Screening crystals of space group Fm-3m by maximum zone-centre phonon frequency without LO shift

This search runs through 13 crystals of space group Fm-3m, one calculation at a time, until one has a maximum zone-centre phonon frequency without LO shift of 279 cm⁻¹, within 10 cm⁻¹. All calculations use PET-MAD-S 1.6 in UPET. The mean atomic mass of every candidate is already known and is listed in the table below.

```
candidate,mean atomic mass (u)
Cs2TeBrF6,58.7
InMo3,100.7
Cs2CuPdF6,55.0
Cs2AuPdF6,68.3
InPd7,107.5
BaSrGe6,82.6
Cs2AgPdF6,59.4
Na2TlWF6,54.8
Ba2MgWS6,67.5
AlRh7,93.4
BaSrIn6,114.2
AlIr7,171.6
LaAu3,182.5
```

Earlier results for crystals of space group Fm-3m show that those with a higher mean atomic mass mostly have a lower maximum zone-centre phonon frequency without LO shift. This trend guides the choice among the candidates.

We start with LaAu3. Its maximum zone-centre phonon frequency without LO shift is 116 cm⁻¹. This is too low, so the next candidate should have a lower mean atomic mass: InPd7, with 107.5 u. It gives 215 cm⁻¹. A straight line through the last two results puts the target at a mean atomic mass of about 59.0 u. Of the candidates left, Cs2TeBrF6 comes nearest (58.7 u), and it gives 469 cm⁻¹. Following a straight line through the latest pair of results gives a mean atomic mass of about 95.2 u. At 93.4 u, AlRh7 is the closest candidate left, and it gives 276 cm⁻¹. This is close enough to the target of 279 cm⁻¹, so this crystal is the one the search was looking for, found after four runs.